# Search among films with (010) faces for a given electron affinity

Target: an electron affinity of 3.42 eV within 0.10 eV, among 12 films with (010) faces. Each candidate is calculated in turn with PBE in CP2K 2026.2. Geometries come from a relaxation with PBEsol.

Known band gaps of the candidates, taken from earlier calculations, are listed below.

\begin{tabular}{lrrr}
\hline
candidate & crystal structure & film & band gap (eV) \\
\hline
Sn2Sb2Te4Se(010) & Cm & 6.1 Å & 0.509 \\
Li4BrCl3(010) & C2/m & 7.3 Å & 4.871 \\
TiO2(010) & Pbcn & 8.2 Å & 2.626 \\
Mg3Cd2O5(010) & Immm & 8.9 Å & 1.636 \\
BaSr4O5(010) & Immm & 10.4 Å & 2.463 \\
Si3Ge2Sn(010) & Imm2 & 6.0 Å, H-capped & 1.082 \\
Si2Ge2Br(010) & – & 13 Å, H-capped, Br at the surface & 0.334 \\
Ge2SiN4(010) & P2\_1/m & 4.5 Å & 0.563 \\
AlGa2As3(010) & Imm2 & 18.1 Å & 0.869 \\
BaTiAg2Se4(010) & I222 & 7.5 Å & 1.297 \\
AlIn2N3(010) & Imm2 & 5.1 Å & 0.268 \\
KHS(010) & P2\_1/m & 12.2 Å & 3.133 \\
\hline
\end{tabular}

Previous results for films with (010) faces mostly pair a larger band gap with a smaller electron affinity, and candidates are chosen accordingly.

BaSr4O5(010) first. Its electron affinity comes out as 0.96 eV.

Since the result falls short, the next pick has a smaller band gap: AlIn2N3(010) at 0.268 eV, yielding 4.39 eV.

A straight line through the last two results puts the target at a band gap of about 0.889 eV. Nearest among those left is AlGa2As3(010) (0.869 eV), giving 4.18 eV.

The value is above the target, so the next candidate has a larger band gap. This is Mg3Cd2O5(010) (1.636 eV), which gives 3.40 eV.

Match found after four runs: this crystal meets 3.42 eV within tolerance.